# Selecting among crystals of space group Pm-3m by mean nearest-neighbour distance

Among 12 crystals of space group Pm-3m, we look for one with a mean nearest-neighbour distance of 2.106 Å, to within 0.030 Å. Candidates are calculated one after another with r2SCAN in VASP.

The mean atomic mass of each candidate is already known and is listed below.

| candidate | mean atomic mass (u) |
|---|---|
| Li4I3Br | 61.05 |
| SiPb3O | 133.14 |
| Nb15In | 94.28 |
| Y3ScP4 | 54.45 |
| BaMg3O4 | 34.28 |
| Li4I3Cl | 55.49 |
| HfAg3C | 102.82 |
| Ca3MgF8 | 24.71 |
| Li3ClO | 14.45 |
| Mg3SiTe | 45.72 |
| Sc3GaSi | 46.54 |
| Li3AgF4 | 25.59 |

Guide for the search: in earlier results for crystals of space group Pm-3m, a higher mean atomic mass mostly came with a larger mean nearest-neighbour distance.

The first candidate is BaMg3O4, with a mean nearest-neighbour distance of 2.383 Å.

This is too high, so the next candidate has a lower mean atomic mass: Li3ClO, at 14.45 u. It gives 2.087 Å.

That meets the tolerance. The search ends here after two runs.